The task is to find the share of N replaced by C at which NbN (NiAs type) has a lattice parameter a of 3.036 Å, within 0.006 Å, using PET-OMAD-S calculations in UPET. Not every setting is open to calculation. Runs can be carried out at 0, 33.3, 66.7, 83.3 and 100 % only.

The search opens at 100 %, with a result of 3.075 Å. With the first run at a limit of the range and its value too high, the remaining candidates all lie on one side. Trying 66.7 % next gives 3.032 Å.

This lands close enough to the target of 3.036 Å, and the search stops there. Strictly, interpolation between the runs suggests 3.036 Å is hit at about 69.8 %.